Among 11 crystals of space group P6_3/mmc, we search for one with a formation energy of −2.009 eV/atom within 0.090 eV/atom. Candidates are computed one by one using PBEsol in SIESTA 5.4.2. The table below lists the volume per atom of each candidate, known from earlier calculations.

| candidate | volume per atom (Å³) |
|---|---|
| Nb2AlC | 14.41 |
| Zr2SN2 | 14.29 |
| GaMo2C | 13.10 |
| AsTe | 31.83 |
| BaLiPdH3 | 14.20 |
| AlAgO2 | 11.08 |
| TaGe | 21.54 |
| VHI | 22.61 |
| TiMn2 | 12.18 |
| YTaN2 | 11.87 |
| Pd2Si | 13.86 |

Guided by earlier results for crystals of space group P6_3/mmc, in which a larger volume per atom mostly accompanies a higher formation energy, the search picks candidates accordingly.

1. Starting with GaMo2C yields −0.202 eV/atom.
2. Next is AlAgO2, whose volume per atom of 11.08 Å³ is smaller. Its result is −2.032 eV/atom.

Since this agrees with the target of −2.009 eV/atom, the search ends with this crystal.